# Finding a crystal with a target electron affinity among films that contain arsenic

The aim is to find, among 11 films that contain arsenic, one with an electron affinity of 3.99 eV to within 0.03 eV. Each candidate is calculated in turn with r2SCAN+rVV10 in VASP 6.6.1. Structures used here come from earlier relaxations with r2SCAN. Below is the band gap of each candidate, as obtained in earlier calculations.

<table>
<tr><th>candidate</th><th>crystal structure</th><th>film</th><th>band gap (eV)</th></tr>
<tr><td>Al3SbAs2(11-20)</td><td>P3m1</td><td>4.1 Å</td><td>2.11</td></tr>
<tr><td>MgSiAs2(110)</td><td>I-42d</td><td>10.5 Å</td><td>1.15</td></tr>
<tr><td>BeSnAs2(110)</td><td>I-42d</td><td>15.8 Å</td><td>0.57</td></tr>
<tr><td>Ga2AsN(100)</td><td>Pmn2_1</td><td>7.1 Å</td><td>1.55</td></tr>
<tr><td>Al2SbAs(11-20)</td><td>R3m</td><td>10.5 Å</td><td>0.81</td></tr>
<tr><td>GaInAsN(11-20)</td><td>P3m1</td><td>7.5 Å</td><td>0.81</td></tr>
<tr><td>Al2InSbAs2(100)</td><td>Imm2</td><td>10.5 Å</td><td>0.86</td></tr>
<tr><td>AlInAs2(11-20)</td><td>R3m</td><td>8.4 Å</td><td>1.53</td></tr>
<tr><td>Ga3AsN2(110)</td><td>Cmc2_1</td><td>10.3 Å</td><td>1.51</td></tr>
<tr><td>Al3BiSbAs(11-20)</td><td>P3m1</td><td>8.6 Å</td><td>0.96</td></tr>
<tr><td>RuAs4(010)</td><td>P2_1/c</td><td>10.2 Å</td><td>0.21</td></tr>
</table>

Earlier results for films that contain arsenic show that those with a larger band gap mostly have a smaller electron affinity. This guides the choice of candidates. The calculation for Al2InSbAs2(100), the first candidate, yields an electron affinity of 4.29 eV. This is too high, so the next candidate has a larger band gap: Ga3AsN2(110), with 1.51 eV. It gives 4.15 eV. To bring the value down, the next candidate has a larger band gap. This is AlInAs2(11-20) at 1.53 eV, giving 3.93 eV. Status: no match found. The rule guiding the search, together with the results so far, puts the required band gap between 1.51 eV and 1.53 eV. None of the candidates not yet computed lies there. Closest result: AlInAs2(11-20), with 3.93 eV.